### Finding a crystal with a chosen elastic constant C33 among crystals of space group R-3m

Consider 10 crystals of space group R-3m. Using PBEsol in the unnamed plane-wave code, we calculate the elastic constant C33 candidate by candidate until one reaches 255.52 GPa within 10.00 GPa. For each candidate, the mean nearest-neighbour distance has been calculated before, and we gather these values in the table below.

\begin{tabular}{lr}
\hline
candidate & mean nearest-neighbour distance (Å) \\
\hline
MgGa3Ni4 & 2.445 \\
ZrSn3S8 & 2.571 \\
Ca6As3P & 2.888 \\
NiO & 2.060 \\
Ta3Al4C6 & 2.057 \\
ZrMoSi2 & 2.530 \\
HgSbSe2 & 2.902 \\
HgCN2 & 1.529 \\
TaSiC2 & 2.092 \\
Mg3ZnSi2O8 & 1.783 \\
\hline
\end{tabular}

For crystals of space group R-3m, earlier results indicate that mean nearest-neighbour distance and elastic constant C33 mostly run against each other. A larger mean nearest-neighbour distance tends to mean a smaller value of elastic constant C33, and we let this steer the search.

First we calculate TaSiC2 and obtain an elastic constant C33 of 580.02 GPa.

This is too high, so we turn to a crystal with a larger mean nearest-neighbour distance: HgSbSe2, whose mean nearest-neighbour distance is 2.902 Å. It gives 63.28 GPa.

If the last two results are joined by a straight line, the target falls at a mean nearest-neighbour distance of about 2.601 Å. The remaining candidate closest to this is ZrSn3S8, with 2.571 Å, and we find 77.48 GPa.

That falls short, so we pick a candidate with a smaller mean nearest-neighbour distance, namely MgGa3Ni4 (2.445 Å), which yields 256.66 GPa.

This is the crystal we were looking for, and it took four runs to find it.